A shear modulus of 42.02 GPa, within 3.00 GPa, is sought among 12 crystals of four elements. Candidates are calculated one after another with MACE-MPA-0+D3(BJ) in MACE.

For each candidate, the volume per atom was calculated earlier. These values appear below.

```
candidate            volume per atom (Å³)
Hf2AsBrO2 (P2_1)                   16.162
Zr2TiSiO8 (I-4m2)                  11.886
YAlGaN3 (P2_1)                     12.733
Cs2MgS2O6 (R-3m)                   16.784
Zn2GaIn3O8 (R-3m)                  12.371
Al2CuAgSe4 (I-4)                   22.832
WMoSeS3 (P3m1)                     18.400
LaTaSn2O6 (R-3)                    15.524
Ba2SrSn3O9 (Cmmm)                  14.114
Y2TaSbO8 (P2)                      12.627
Ba3Hf2SnO9 (P4/mmm)                14.547
Sc3Ga2InN6 (C2/m)                  11.002
```

For crystals of four elements, earlier results link a larger volume per atom with a lower shear modulus in most cases. The choice of the next candidate followed this rule.

The first candidate is Sc3Ga2InN6. Its shear modulus is 119.14 GPa. This exceeds the target. WMoSeS3 is chosen next, since its volume per atom of 18.400 Å³ is larger. The result is 39.48 GPa. The crystal meets the condition. The search took two runs.